## Searching crystals of space group R32 for a wanted band gap

The question is which of 8 crystals of space group R32 has a band gap of 0.63 eV, within 0.07 eV. The band gap is calculated for one candidate at a time with revPBE in GPAW 26.7.0. Before these calculations, all structures were relaxed with PBEsol.

The candidates and their known mean atomic masses are:

| candidate | mean atomic mass (u) |
|---|---|
| SrZrGa2O6 | 41.43 |
| ZnSnO3 | 46.42 |
| YGa2InO6 | 43.92 |
| ZrGa2PbO6 | 53.39 |
| BaSc2HfO6 | 50.17 |
| YAl2InO6 | 35.37 |
| BaSc2SnO6 | 44.19 |
| BaHfBi2O6 | 82.98 |

For crystals of space group R32, earlier results suggest that a higher mean atomic mass mostly goes with a smaller band gap, and the choice of candidates follows this.

1. BaSc2HfO6 is calculated first and gives 2.99 eV.
2. Too high, so I pick BaHfBi2O6, whose mean atomic mass is higher at 82.98 u. Its result is 0.67 eV.

The search is complete after two runs, since this crystal is the one that was looked for.